Search over pressure for a prescribed volume per atom in GaInO3 (I4/mcm)

Calculations with PBEsol in VASP 6.6.1 were used to find the pressure that brings the volume per atom of GaInO3 (I4/mcm) to 10.65 Å³ within 0.02 Å³. The computed settings are restricted to 0, 2.5, 5 and 7.5 GPa.

A first run was made at 7.5 GPa. It gives 10.37 Å³. The value obtained so far is too low, and pressure lowers the volume per atom. The search therefore moved to 5 GPa, where the result is 10.51 Å³.

A straight line through the last two runs reaches the target at about 2.5 GPa. The nearest available setting is 2.5 GPa, which gives 10.66 Å³. This value lies within the tolerance of the target, and the search stops here.